### A crystal with a chosen electron affinity from among films with (100) faces that contain oxygen

Among 8 films with (100) faces that contain oxygen, we look for one whose electron affinity comes to 2.7 eV within 0.1 eV, calculating the electron affinity with r2SCAN+D4 in the unnamed code for one candidate after another.

Earlier calculations provide the mean nearest-neighbour distance for every candidate, as collected below.

<table>
<tr><th>candidate</th><th>crystal structure</th><th>film</th><th>mean nearest-neighbour distance (Å)</th></tr>
<tr><td>Ba2Cu2O3(100)</td><td>C2/m</td><td>12.9 Å</td><td>1.978</td></tr>
<tr><td>Ba2Sr2P2O(100)</td><td>I4/mmm</td><td>9.6 Å</td><td>2.773</td></tr>
<tr><td>SrCu2O3(100)</td><td>Pmmn</td><td>8.0 Å</td><td>1.977</td></tr>
<tr><td>KAg2AsO4(100)</td><td>I-42m</td><td>14.7 Å</td><td>1.969</td></tr>
<tr><td>MgZn4O5(100)</td><td>C2/m</td><td>4.3 Å</td><td>1.870</td></tr>
<tr><td>ThSiO4(100)</td><td>I4_1/amd</td><td>10.7 Å</td><td>1.744</td></tr>
<tr><td>Zn2GaNO2(100)</td><td>Cmc2_1</td><td>14.4 Å</td><td>1.908</td></tr>
<tr><td>LaBiTeO2(100)</td><td>I4mm</td><td>4.0 Å</td><td>2.347</td></tr>
</table>

Earlier results for films with (100) faces that contain oxygen show that those with a larger mean nearest-neighbour distance mostly have a smaller electron affinity. This guides the choice among the candidates. The first candidate is Ba2Sr2P2O(100), whose electron affinity comes out as 1.3 eV. The value is below the target, and the next candidate is therefore LaBiTeO2(100), whose mean nearest-neighbour distance of 2.347 Å is smaller. Its result is 2.7 eV. This is the crystal that was sought, and the search ends here.